Among 16 crystals with the cubic perovskite structure, one is sought whose Young's modulus lies within 10.00 GPa of 83.32 GPa. The Young's modulus is obtained candidate by candidate from r2SCAN calculations in VASP.

The volume per atom of each candidate is known from earlier calculations and is listed below.

| candidate | volume per atom (Å³) |
|---|---|
| RbCdBr3 | 33.4 |
| CsSbO3 | 14.1 |
| GdGaO3 | 11.1 |
| CaWO3 | 12.3 |
| CsCaF3 | 18.5 |
| MgAgF3 | 11.9 |
| LaAlO3 | 10.8 |
| CsGeBr3 | 33.8 |
| CsPbCl3 | 36.1 |
| RbCaF3 | 17.7 |
| LuCuO3 | 10.4 |
| SrSnO3 | 13.4 |
| CsSnI3 | 48.7 |
| BaRuO3 | 13.0 |
| TaAgO3 | 12.4 |
| NaSbO3 | 11.9 |

For crystals with the cubic perovskite structure, earlier calculations indicate that the Young's modulus is mostly lower where the volume per atom is larger. The selection of candidates follows this trend. The search begins with CsSbO3, which gives 246.96 GPa. The result exceeds the target. The next candidate is therefore RbCdBr3, whose volume per atom is larger at 33.4 Å³, and it yields 34.48 GPa. With the result below the target, CsCaF3 follows, having a volume per atom of 18.5 Å³, which is smaller. Its result is 79.11 GPa. As the value meets the target of 83.32 GPa within the tolerance, the search ends with this crystal.